Here the minimum direct gap of MgTe (wurtzite) should come out at 3.16 eV, within 0.01 eV. The unknown is the thickness of a film with (10-10) faces. We search for it with HSE06@PBE runs in GPAW. The calculations used structures already relaxed with a different method, PBE. Bear in mind that the runs are limited to 4, 8, 12 and 16 Å.

At 8 Å, the starting point, the value is 3.24 eV.

That is too high. One run cannot show which way to go, so we try a second setting, at 4 Å. It gives 3.60 eV.

The value moved away from the target. So we go the other way, to 12 Å. This gives 3.19 eV.

The change was in the right direction but too small. At 16 Å, further along, we get 3.16 eV.

This is within the tolerance, so the search ends.